How the density of VAlFe2 (Heusler) depends on biaxial strain in the (001) plane: status of the search

For VAlFe2 (Heusler), I want to know at which biaxial strain in the (001) plane the density equals 6.853 g/cm³ to within 0.010 g/cm³. I run VASP with r2SCAN at a series of settings to find out. My runs are restricted to -1, -0.5, 0, +0.5 and +1 %.

I started at 0 %, which gives 6.955 g/cm³. The value so far was too high. Since stretching a crystal usually lowers its density, I moved to +0.5 %, on the side this points to, and obtained 6.904 g/cm³. A straight line through the last two runs reaches the target at about +1.00 %. The nearest available setting is +1 %, which gives 6.854 g/cm³. This meets the target: at +1 % the result is 6.854 g/cm³, after three runs in total.